Screening crystals of the CdI2 type by density

Which of 13 crystals of the CdI2 type has a density of 5.5 g/cm³, within 0.5 g/cm³? Candidates are calculated one at a time with SevenNet-l3i5 using SevenNet. Each candidate has a known mean atomic mass. These values are listed here.

| candidate | mean atomic mass (u) |
|---|---|
| Ta2N | 125.3 |
| LiAu2 | 133.6 |
| BaSi2 | 64.5 |
| AgW2 | 158.5 |
| Ni2Pd | 74.6 |
| Nb2C | 65.9 |
| Pt2Rh | 164.4 |
| V2C | 38.0 |
| CuPt2 | 151.2 |
| MgAl2 | 26.1 |
| Al2Mo | 50.0 |
| V2Mn | 52.3 |
| Ta2C | 124.6 |

The choice of candidate relies on earlier results for crystals of the CdI2 type. In those results, the density is mostly higher where the mean atomic mass is higher.

For V2Mn, the first candidate, the density is 6.9 g/cm³.

The value exceeds the target. The search moves to a lower mean atomic mass. Al2Mo has 50.0 u and gives 5.4 g/cm³.

This crystal is the one that was searched for.